The mean nearest-neighbour distance of InSb (zinc blende) depends on the share of Sb replaced by Bi, and the task is to find the setting at which it equals 2.9237 Å within 0.0040 Å. All calculations use r2SCAN in the unnamed plane-wave code. Runs can be carried out only at 0, 25, 50, 75 and 100 %, so the answer has to be found among these settings.

Starting at 75 %, the calculation returns 2.8838 Å. The value lies below the target. Since one run alone does not indicate the direction to take, a second calculation is done at 100 %, which gives 2.9258 Å. With this result the target of 2.9237 Å is met within the tolerance, and the search ends.